Finding the biaxial strain in the plane normal to [001] that gives ZnS (wurtzite) a target width of the top valence band

We want the biaxial strain in the plane normal to [001] at which ZnS (wurtzite) has a width of the top valence band of 2.08 eV, to within 0.01 eV. The runs use PBE in the unnamed code. The available settings are -3, -2.4, -1.8, -1.2, -0.6 and 0 %. There are no runs at any other setting.

At 0 %, the result is 2.03 eV. We started at one end of the settings and landed too low. So the search continues on the only side left, with -1.8 %, giving 2.18 eV. On a straight line through the last two results, the target sits at about -0.60 %. At -0.6 %, the nearest setting, we get 2.08 eV. Inside the tolerance. The search finishes after three runs.

Written out in one place, the runs above in the order they were made:

| strain (%) | top valence band width (eV) |
|---|---|
| 0 | 2.03 |
| -1.8 | 2.18 |
| -0.6 | 2.08 |